## Among crystals that contain magnesium, a crystal with the wanted minimum direct gap

This section searches 9 crystals that contain magnesium for one whose minimum direct gap is 2.499 eV, within 0.080 eV. Each candidate is calculated in turn with LDA+U in VASP 6.6.1. The crystal structures had been relaxed with r2SCAN before these calculations.

The mean atomic mass of each candidate is already known and is listed below.

```
candidate         mean atomic mass (u)
Mg2CdWO6 (Imm2)                  44.09
Mg2TiGeO6 (C2/m)                 26.51
MgZn2CdO4 (R3m)                  41.43
MgTiO3 (R-3)                     24.03
Mg2GeSnO6 (C2/m)                 33.59
MgZnO2 (R-3m)                    30.42
SrMgO2 (Cmcm)                    35.98
Mg2SiGeO6 (C2/m)                 24.53
MgZn4S5 (R3m)                    44.61
```

Since earlier results for crystals that contain magnesium show that those with a higher mean atomic mass mostly have a smaller minimum direct gap, the mean atomic mass of each candidate offered a guide to where its minimum direct gap would lie.

The first candidate is MgZnO2, and its minimum direct gap comes out as 2.755 eV. This is above the target, and Mg2GeSnO6 is chosen next for its higher mean atomic mass of 33.59 u. It yields 2.433 eV. This crystal is the one that was looked for, and the search ends after two runs.